For Ni2Cu4Pt (R3m) we ask which strain along [0001] under uniaxial stress gives a density of 11.38 g/cm³ within 0.01 g/cm³. The answer comes from a series of EAM calculations carried out in LAMMPS 22 Jul 2025. Keep in mind that runs are possible only at -1, 0, +1 and +2 %.

We begin with 0 %, which gives 11.32 g/cm³. The value so far is too low. Since stretching a crystal usually lowers its density, the next run uses -1 %, which gives 11.38 g/cm³. With this, we are within the tolerance of the target, and no further runs are needed.